# Finding the pressure at which Pt2Si (I4/mmm) reaches a chosen Fermi velocity

Calculations with PBE in Quantum ESPRESSO are used to find out which pressure brings the Fermi velocity of Pt2Si (I4/mmm) to 10.371 ×10⁵ m/s, to within 0.007 ×10⁵ m/s. It should be kept in mind that runs are possible only at 0, 2.5, 5 and 10 GPa.

At 0 GPa, the first calculation gives 10.436 ×10⁵ m/s. Since the first result was too high and it came from the setting at the very end of the range, the search had to move in the only direction left. This led to 5 GPa, which gave 10.374 ×10⁵ m/s. The result is within the tolerance, so the search is complete after two runs.